### Finding the share of In replaced by Al that sets the mean nearest-neighbour distance of InP (zinc blende)

At which share of In replaced by Al does the mean nearest-neighbour distance of InP (zinc blende) reach 2.4454 Å, within 0.0090 Å? Calculations with PBE in GPAW 26.7.0 answer this. Only the values 0, 25, 50, 75 and 100 % can be sampled in the calculations.

We start at 75 %. The result is 2.4150 Å. Too low so far. To find the direction, a second run is made at 25 %, giving 2.4685 Å. A straight line through the last two runs reaches the target at about 47 %. The nearest available setting is 50 %, which gives 2.4423 Å. This result lies close enough to the target of 2.4454 Å. The search stops after three runs.